Lattice parameter b of AlGa2P3 (Imm2) as a function of share of Ga replaced by In

Target: a lattice parameter b of 11.651 Å for AlGa2P3 (Imm2), within 0.030 Å. Setting: share of Ga replaced by In. Method: r2SCAN in the unnamed plane-wave code. Runs can be done only at 0, 25, 50, 75 and 100 %, and at no other settings.

The search opens with a run at 25 %. The result is 11.745 Å.

That is above the target, and a single run does not show which way to move, so a second run is made at 50 %. It gives 11.890 Å.

By a linear estimate from the last two points, the target sits at about 9 %. The run at 0 %, the closest available, gives 11.587 Å.

Between 0 % and 25 %, two adjacent settings, the result passes 11.651 Å, yet neither one lands within tolerance. The nearest is 0 %, giving 11.587 Å. A linear estimate places the crossing near 10 %.

For reference, the runs described so far are collected below in the order in which they were made.

| share replaced (%) | b (Å) |
|---|---|
| 25 | 11.745 |
| 50 | 11.890 |
| 0 | 11.587 |